### Finding the strain along [010] under uniaxial stress that gives AlInCu2O4 (P2/m) its target volume per atom

We want the strain along [010] under uniaxial stress at which the volume per atom of AlInCu2O4 (P2/m) comes to 11.890 Å³, give or take 0.007 Å³. Calculations with SevenNet-0+D3(BJ) in SevenNet should tell us. The settings available for runs are -0.75, 0, +0.75 and +1.5 %, and only those.

The first run, at 0 %, gives 11.938 Å³.

So far the result is too high. We know that stretching a crystal usually gives it more volume, so that points to -0.75 % as the next setting. It gives 11.891 Å³. Close enough to the target of 11.890 Å³, so we are done after two runs.